**A target volume per atom among crystals that contain tungsten**

One candidate at a time, the volume per atom of 11 crystals that contain tungsten is calculated with PET-OMat-S in UPET until one comes to 16.504 Å³ within 0.200 Å³.

The mean atomic mass of each candidate is already known and is listed below.

<table>
<tr><th>candidate</th><th>mean atomic mass (u)</th></tr>
<tr><td>Nb2RuWO8 (Cmm2)</td><td>49.89</td></tr>
<tr><td>W3Mo5 (Im-3m)</td><td>128.91</td></tr>
<tr><td>NbW3 (R-3m)</td><td>161.11</td></tr>
<tr><td>TiAl2Co2W (P-4m2)</td><td>67.26</td></tr>
<tr><td>Ni2WMo2 (C2/m)</td><td>98.63</td></tr>
<tr><td>TaWCN (Pmm2)</td><td>97.70</td></tr>
<tr><td>NbVW2 (P2/m)</td><td>127.88</td></tr>
<tr><td>CsNbWO6 (Imma)</td><td>56.18</td></tr>
<tr><td>Zr2WN3 (P-3m1)</td><td>68.05</td></tr>
<tr><td>Ti2W3 (C2/m)</td><td>129.45</td></tr>
<tr><td>Ti4WC5 (R-3m)</td><td>43.54</td></tr>
</table>

In crystals that contain tungsten, as earlier results show, a larger volume per atom mostly accompanies a higher mean atomic mass. The search uses this as a guide. The first candidate is NbVW2, with a volume per atom of 15.991 Å³. Below target. Next is Ti2W3, whose mean atomic mass is higher, at 129.45 u. It returns 16.178 Å³. The result falls short, so a higher mean atomic mass is tried: NbW3, at 161.11 u, gives 16.610 Å³. That matches the target of 16.504 Å³ within the tolerance, so this is the crystal looked for, found after three runs.